This brief looks among 15 crystals of space group R3m for one with a maximum zone-centre phonon frequency without LO shift of 343 cm⁻¹, with a tolerance of 20 cm⁻¹. Runs use PET-OMat-S in UPET, one candidate at a time. Known mean nearest-neighbour distances from earlier calculations, one per candidate:

| candidate | mean nearest-neighbour distance (Å) |
|---|---|
| AlGa2BAs4 | 2.331 |
| GeTe | 2.840 |
| AlCo8W3 | 2.456 |
| CaFe4HgO8 | 2.019 |
| MgCdCu2O4 | 2.003 |
| HfVMoC2 | 2.133 |
| Cd4SnTeSe4 | 2.908 |
| ZrNbMoC2 | 2.204 |
| Ga3In4P7 | 2.459 |
| Al3AsS3 | 2.435 |
| HfGe2Sn | 2.671 |
| GaInN2 | 2.017 |
| TiAl2Cu | 2.688 |
| CuSbTe2 | 2.699 |
| AlAgAu5Sn | 2.779 |

I rely on a trend from earlier results for crystals of space group R3m: those whose mean nearest-neighbour distance is larger mostly have a maximum zone-centre phonon frequency without LO shift that is lower. Starting with CaFe4HgO8, I obtain 641 cm⁻¹. The result is above the target. Next is Ga3In4P7, whose mean nearest-neighbour distance is larger at 2.459 Å. It gives 355 cm⁻¹. It matches the target of 343 cm⁻¹, and I stop after two runs.